Screening of crystals of space group P-43m for a prescribed formation energy

The formation energy is calculated with r2SCAN+D3(BJ)-ATM in the unnamed plane-wave code for one candidate at a time, until one of 9 crystals of space group P-43m gives −1.10 eV/atom within 0.04 eV/atom.

Values of volume per atom already calculated for the candidates are collected in the following table.

```
candidate  volume per atom (Å³)
In4SbAs3                  29.77
VCu3S4                    19.03
Zn3CdS4                   20.70
Zn3BeS4                   17.99
Hg4Te3Se                  33.51
TaCu3S4                   20.27
In4Bi3Sb                  37.19
In4SbN3                   19.42
In4SbP3                   27.63
```

The choice is guided by a trend seen in earlier results for crystals of space group P-43m: the volume per atom and the formation energy mostly rise together. For Hg4Te3Se, the first candidate, the formation energy comes out as −0.19 eV/atom. This is too high, so a crystal with a smaller volume per atom is taken next: VCu3S4, with 19.03 Å³. It gives −0.75 eV/atom. The result is too high. Zn3BeS4, whose volume per atom is smaller at 17.99 Å³, follows and gives −1.08 eV/atom. With three runs made in total, this crystal is identified as the one sought.